# A hunt through crystals that contain indium for a target band gap

Among 11 crystals that contain indium, we calculate the band gap of one candidate at a time with r2SCAN+rVV10 in the unnamed code, looking for one within 0.08 eV of 5.15 eV. What we already know is the mean atomic mass of each crystal:

<table>
<tr><th>candidate</th><th>structure</th><th>mean atomic mass (u)</th></tr>
<tr><td>InSe</td><td>P6_3/mmc</td><td>97</td></tr>
<tr><td>LiInTe2</td><td>chalcopyrite</td><td>94</td></tr>
<tr><td>CuInS2</td><td>chalcopyrite</td><td>61</td></tr>
<tr><td>InSb</td><td>Fm-3m</td><td>118</td></tr>
<tr><td>InSe</td><td>C2/m</td><td>97</td></tr>
<tr><td>In2Se3</td><td>P6_1</td><td>93</td></tr>
<tr><td>InP</td><td>zinc blende</td><td>73</td></tr>
<tr><td>InF3</td><td>R-3c</td><td>43</td></tr>
<tr><td>In2O3</td><td>corundum</td><td>56</td></tr>
<tr><td>In3Se</td><td>Cu3Au type</td><td>106</td></tr>
<tr><td>InAs</td><td>zinc blende</td><td>95</td></tr>
</table>

For crystals that contain indium, earlier results show that mean atomic mass and band gap tend to move in opposite directions: a higher mean atomic mass mostly means a smaller band gap. We use this to pick the next candidate.

1. The search begins with In2O3, giving 1.81 eV.
2. The result is below the target, so we turn to a crystal with a lower mean atomic mass, namely InF3 (43 u), which gives 5.12 eV.

This is the crystal we were looking for.